Looking through single layers for a given ionisation energy

The aim is to find, among 9 single layers, a crystal whose ionisation energy is 7.5 eV within 0.1 eV. We calculate one candidate after another, using LDA in VASP. All structures used here had first been relaxed with PBE. The following table summarises what earlier calculations tell us about the band gap of each candidate.

\begin{tabular}{lr}
\hline
candidate & band gap (eV) \\
\hline
HfSe2 & 0.512 \\
MoS3 & 1.121 \\
ZnHgCl4 & 2.351 \\
MgSn2O3 & 2.035 \\
Hf3SeS5 & 0.931 \\
Mo2SeS3 & 1.615 \\
ZnHgI4 & 1.867 \\
Hf6TeSeS10 & 0.563 \\
SrCdBr4 & 2.958 \\
\hline
\end{tabular}

Within single layers, earlier results show the band gaps and ionisation energies mostly rising together, with a larger band gap usually meaning a higher ionisation energy. This is what guides our choice.

For the first candidate, MgSn2O3, the calculation gives 5.0 eV. Since this falls short, the next candidate should have a larger band gap. We take SrCdBr4, with 2.958 eV, and get 7.5 eV. With this result inside the tolerance, the search has found its crystal after two runs.